Goal: find which of 12 crystals of space group P4/mmm that contain molybdenum has a maximum zone-centre phonon frequency without LO shift of 172.07 cm⁻¹, within 6.00 cm⁻¹. We calculate the maximum zone-centre phonon frequency without LO shift one candidate at a time with SevenNet-0 in SevenNet. For each candidate, the volume per atom is already known from earlier calculations. The table collects these values.

```
candidate   volume per atom (Å³)
VMo7                      15.613
HfTa2NbMo4                17.292
HfNbCr2Mo4                15.872
AlRu2Mo                   14.278
TaMo7                     16.190
NbMoSi4                   14.315
CoCuMo2                   13.132
Co6WMo                    11.623
TaCo6Mo                   11.885
HfNbRu2Mo4                16.244
TaAl5CuMo                 15.253
TaW2Mo                    16.486
```

For crystals of space group P4/mmm that contain molybdenum, earlier results link a larger volume per atom to a lower maximum zone-centre phonon frequency without LO shift in most cases. That guides which candidate comes next.

Co6WMo goes first, with a maximum zone-centre phonon frequency without LO shift of 261.64 cm⁻¹. That is too high, so we move to a crystal with a larger volume per atom: NbMoSi4, at 14.315 Å³. It gives 329.65 cm⁻¹. This does not fit the rule of thumb: NbMoSi4 lands further from the target. Other things besides the volume per atom matter, so we keep searching. Since the value is too high, we try TaW2Mo, which has a larger volume per atom (16.486 Å³). Result: 176.18 cm⁻¹. This is the crystal we want, and the search ends.